**Finding the thickness of a film with (110) faces that gives TaAl (P4/mmm) the wanted density of states near the Fermi level**

At which thickness of a film with (110) faces does TaAl (P4/mmm) have a density of states near the Fermi level of 0.553 states/eV per atom? We accept a deviation of 0.006 states/eV per atom. The calculations use PBEsol in Quantum ESPRESSO 7.5. You can run the calculation at 6, 7.9, 9.9 and 11.9 Å, but at no other setting.

First we calculate at 9.9 Å. This gives 0.567 states/eV per atom. The result is above the target. To find the direction, we run at 6 Å. This gives 0.689 states/eV per atom.

That was the wrong direction. The next run is at 11.9 Å, on the other side. It gives 0.553 states/eV per atom. That meets the target of 0.553 states/eV per atom. No more runs are needed.